Tuning the lattice parameter c of CaHg (CsCl type) by share of Hg replaced by Cd

CaHg (CsCl type): which share of Hg replaced by Cd gives a lattice parameter c of 6.498 Å, to within 0.004 Å? Calculations with PET-OMAD-S in UPET should answer this. Only 0, 33.3, 66.7 and 100 % can be run, and nothing else is available.

The first calculation, at 33.3 %, comes out at 6.472 Å.

That is below the target. With only one point the direction is unclear, so a second run at 0 %, giving 6.441 Å.

From a linear estimate the target lies at about 61 %. The run at 66.7 %, as near as is available, gives 6.498 Å.

This is close enough to 6.498 Å, so the search ends here, after three runs.